Screening crystals that contain aluminium for a given band gap

Sought: a crystal among 14 crystals that contain aluminium with a band gap of 0.48 eV, to within 0.10 eV. Calculations use HLE17 in VASP 6.6.1, one candidate after another. Geometries come from a prior relaxation with HSE06.

The known mean atomic masses of the candidates are listed below.

```
candidate,mean atomic mass (u)
Sr2TaAlO6 (Fm-3m),47.92
AlInAs2 (P3m1),72.91
AlN (wurtzite),20.49
GaAlAs2 (P3m1),61.64
Al2Au2SeS3 (C2),77.88
AlCu2BS4 (I-4),36.64
Al2Ag2SeS3 (C2),55.61
AlBAs2 (P3m1),46.91
AlCdSbSe (R3m),85.03
AlGaCu2Se4 (I-4),67.46
Sr2NbAlO6 (P4/mmm),39.11
Al2Cu2SeS3 (C2),44.53
LaAlO3 (cubic perovskite),42.78
AlGaAu2Se4 (I-4),100.82
```

Earlier results for crystals that contain aluminium show that those with a higher mean atomic mass mostly have a smaller band gap, and this guides the choice.

AlCdSbSe comes first. Its band gap is 1.17 eV. That lies above the target. Choosing a higher mean atomic mass leads to AlGaAu2Se4, at 100.82 u, which gives 0.53 eV. AlGaAu2Se4 gives 0.53 eV, close enough to 0.48 eV, after two runs in all.